This search looks among 13 films that contain indium for a surface energy of 1.2 J/m² within 0.1 J/m². Candidates are taken one by one, and each is calculated with r2SCAN in the unnamed plane-wave code.

Earlier calculations provide the mean nearest-neighbour distance of all candidates, listed here.

```
candidate	crystal structure	film	mean nearest-neighbour distance (Å)
GaIn4Sb3As2(010)	Cm	4.4 Å	2.61
In2CuAsSe2(100)	I-4m2	8.4 Å	2.50
In5Sb2P3(100)	Imm2	6.5 Å	2.60
In3AsP2(11-20)	P3m1	6.4 Å	2.55
Al2In2P3N(11-20)	P3m1	5.8 Å	2.25
In3SbTe2(100)	Immm	6.5 Å	2.97
AlGa2In2P5(010)	Cm	6.0 Å	2.38
Mg2InCuS4(100)	I-42m	8.4 Å	2.39
In2PN(11-20)	P3m1	7.8 Å	2.21
InBi(010)	Immm	18.6 Å	3.04
InAuSn(0001)	R-3m	7.6 Å	2.84
In2O3(0001)	R-3c	7.3 Å	2.06
InPt3(311)	Cu3Au type	3.6 Å	2.65
```

For films that contain indium, earlier results suggest that the surface energy is mostly lower where the mean nearest-neighbour distance is larger. We use this as a guide. The first candidate is GaIn4Sb3As2(010), and its surface energy comes out as 0.4 J/m². Since the result is below the target, the next candidate should have a smaller mean nearest-neighbour distance. We choose In2O3(0001) (2.06 Å), which gives 1.3 J/m². With this result inside the tolerance, the search stops here, after two runs.